Among 10 films that contain germanium, one with an electron affinity of 2.129 eV to within 0.080 eV was sought. Candidates were calculated one at a time with PBEsol in Quantum ESPRESSO 7.5. From earlier calculations, the band gap is already known for every candidate. These values are collected below.

| candidate | crystal structure | film | band gap (eV) |
|---|---|---|---|
| CdGeO3(11-20) | R-3c | 7.9 Å | 1.040 |
| ZrGe2O6(10-11) | – | 12 Å, O at the surface | 3.184 |
| Ag2GeS3(100) | Cmc2_1 | 17.5 Å | 0.870 |
| Na2ZnGeO4(110) | C222_1 | 10.9 Å | 2.676 |
| Si3Ge2Sn(100) | Imm2 | 6.0 Å, H-capped | 1.013 |
| RbGeCl3(100) | P2_1/m | 21.9 Å | 3.639 |
| SrGeF6(110) | Fm-3m | 11.9 Å | 4.832 |
| GeS(11-20) | R3m | 9.4 Å | 0.657 |
| GeSnSb2Te3Se2(010) | Cm | 5.9 Å | 0.730 |
| CaLi2GeO4(100) | I-42m | 10.3 Å | 3.599 |

Earlier results for films that contain germanium show that those with a larger band gap mostly have a smaller electron affinity. This trend guided the choice of candidates.

First in line is GeS(11-20), yielding 4.037 eV.

Too high. A crystal with a larger band gap is chosen, RbGeCl3(100) (3.639 eV), and gives 2.167 eV.

Because this result lies within the tolerance, this crystal is the one sought, identified after two runs.